Finding the pressure that gives CdF2 (fluorite) a chosen mean nearest-neighbour distance

We want to find the pressure at which CdF2 (fluorite) has a mean nearest-neighbour distance of 2.302 Å, give or take 0.001 Å. To get there we run PET-MAD-S 1.6 calculations in UPET. Keep in mind that runs are possible only at 0, 1.5, 3 and 4.5 GPa, and at no other setting.

First we try 0 GPa. The result is 2.331 Å. Here the physics tells us where to go: pressure usually brings the atoms closer together. Our value is too high, so we step to 1.5 GPa and get 2.321 Å. If we draw a straight line through the last two points, it hits the target near 4.4 GPa. So we run at 4.5 GPa, the closest available setting, and get 2.302 Å. That is within the tolerance of the target, so the search ends here.